At what biaxial strain in the (100) plane does the density of CaLi4B2O6 (Pnnm) reach 2.36 g/cm³, within 0.01 g/cm³? Calculations with PBE in VASP 6.6.1 answer this. The choice of setting is limited to -1.5, 0, +1.5 and +3 %.

We start at +1.5 % and get 2.28 g/cm³. The value so far is too low. Since stretching a crystal usually lowers its density, the next setting is 0 %. It gives 2.32 g/cm³. Assuming a straight line through the last two runs, the target falls at about -1.5 %. The nearest setting, -1.5 %, gives 2.35 g/cm³. The target is 2.36 g/cm³, and this result lies within the tolerance. We stop here.